We calculate the ionisation energy of 12 films that contain germanium one after the other with HSE06@PBE in GPAW, until a value lies within 0.200 eV of 4.386 eV. Before the property calculations, each structure was relaxed with PBEsol. Earlier calculations already provide the band gap for each candidate. These values are:

| candidate | crystal structure | film | band gap (eV) |
|---|---|---|---|
| ZrGeO4(001) | I4_1/a | 10.5 Å | 5.761 |
| Zn2GeSn2O8(100) | C2/m | 10.4 Å | 3.604 |
| SiGe7(110) | C2/m | 13.0 Å, H-capped | 1.137 |
| ZnGeO3(11-20) | R-3 | 5.0 Å | 3.758 |
| Na2ZnGeO4(010) | C222_1 | 7.7 Å | 3.926 |
| Al2SiGeO7(010) | Cm | 7.9 Å | 4.734 |
| GeSn2Te2Se(11-20) | P3m1 | 6.4 Å | 0.626 |
| Si3GeBr(010) | – | 13 Å, H-capped, Br at the surface | 1.067 |
| Si2GeN4(010) | P2_1/m | 4.5 Å | 1.914 |
| K3AuGe4(100) | Pmmn | 16.4 Å | 0.611 |
| Li4SiGeO6(010) | Cm | 14.2 Å | 5.963 |
| GeSe(11-20) | R3m | 21.5 Å | 0.658 |

Within films that contain germanium, earlier results link a larger band gap to a higher ionisation energy in most cases. Candidates are chosen with this in mind.

Candidate 1, Si3GeBr(010), yields 5.579 eV.

Above target, so the search moves to K3AuGe4(100), with a smaller band gap (0.611 eV), and obtains 3.310 eV.

The last two results, on a straight line, place the target near a band gap of 0.827 eV. We take GeSe(11-20), the closest of the rest at 0.658 eV, and obtain 4.757 eV.

Since the value is above the target, the next candidate has a smaller band gap: GeSn2Te2Se(11-20) at 0.626 eV, giving 4.634 eV.

No untried candidate has a band gap between 0.611 eV and 0.626 eV, the range that the results and the search rule point to. The search therefore ends without a result after four runs. The closest computed value was GeSn2Te2Se(11-20)'s, 4.634 eV.